The search covers 12 crystals that contain silver, and ends when a candidate with a density of 7.025 g/cm³, within 0.200 g/cm³, is found. Each MACE-MPA-0+D3(BJ) calculation is done in MACE 0.3.16.

Each candidate's mean atomic mass is available beforehand and is given in the table.

| candidate | mean atomic mass (u) |
|---|---|
| MgAg2GeS4 (I-42m) | 55.11 |
| AgIO4 (I-42m) | 49.79 |
| TaAgO3 (cubic perovskite) | 67.36 |
| Li3AgH8N4 (I-4) | 12.05 |
| AlAgS2 (I-42d) | 49.74 |
| InAgPt3O8 (R3m) | 71.99 |
| InAgP2O6 (C2) | 38.06 |
| Al2Ag2SeS3 (C2) | 55.61 |
| Ag2GeS3 (Cmc2_1) | 64.09 |
| MgAg2GeS4 (Ama2) | 55.11 |
| Rb2Ag2SiGeO6 (C2) | 48.62 |
| AlGaAg2O4 (P-6m2) | 47.06 |

Candidates are picked using a trend seen in earlier results for crystals that contain silver, where a higher mean atomic mass mostly goes with a higher density. The first candidate is TaAgO3, with a density of 8.825 g/cm³. The value is above the target. The next candidate has a lower mean atomic mass: MgAg2GeS4 (I-42m), at 55.11 u, which gives 4.134 g/cm³. A straight line through the last two results puts the target at a mean atomic mass of about 62.66 u. Of the candidates left, Ag2GeS3 comes nearest (64.09 u), and it gives 4.838 g/cm³. The search ended without a match. Going by the results so far and the rule that guided the search, the wanted crystal should have a mean atomic mass between 64.09 u and 67.36 u, but none of the untried candidates falls within that range. The closest result was that of TaAgO3, at 8.825 g/cm³.